The question is which share of W replaced by Mo brings the density of W3Si5Ge (Cm) to 6.67 g/cm³, within 0.20 g/cm³. Calculations with PBEsol in GPAW 26.7.0 answer it. The set of possible settings is limited to 0, 33.3, 66.7 and 100 %.

Run one is at 33.3 %. It gives 9.16 g/cm³. Too high. A probe at 0 % is needed to find the direction. It yields 10.33 g/cm³.

Wrong direction. The next setting, 100 %, lies on the other side. It yields 6.81 g/cm³. This meets the target of 6.67 g/cm³ within the tolerance. The search stops after three runs.